**Target phonon-limited resistivity at 300 K: a search among crystals of space group P-6m2**

Which of 12 crystals of space group P-6m2 has a phonon-limited resistivity at 300 K of 16 μΩ cm, within 1 μΩ cm? The phonon-limited resistivity at 300 K is calculated for one candidate at a time, with PBEsol in the unnamed plane-wave code.

Table of Drude plasma energies, one per candidate, from earlier calculations:

```
candidate  Drude plasma energy (eV)
TaNb2CN2                       4.00
ZrVC2                          3.59
Mo2SiC                         3.99
W2SiGe                         3.73
NbW2CN2                        4.61
Ru3Mo                          7.06
ZrHfC2                         4.06
CuRu5                          6.69
In2Ni3Ag                       4.11
Pd3Pt                          6.15
VWN2                           5.42
TiW2CN2                        2.57
```

Among crystals of space group P-6m2, a higher Drude plasma energy mostly goes with a lower phonon-limited resistivity at 300 K. This is known from earlier results. The search uses it to pick candidates.

1. Candidate 1 is CuRu5. The calculated phonon-limited resistivity at 300 K is 11 μΩ cm.
2. That is too low. Next comes a crystal with a lower Drude plasma energy: NbW2CN2, at 4.61 eV. It gives 15 μΩ cm.

This is the crystal the search was for. The search ends.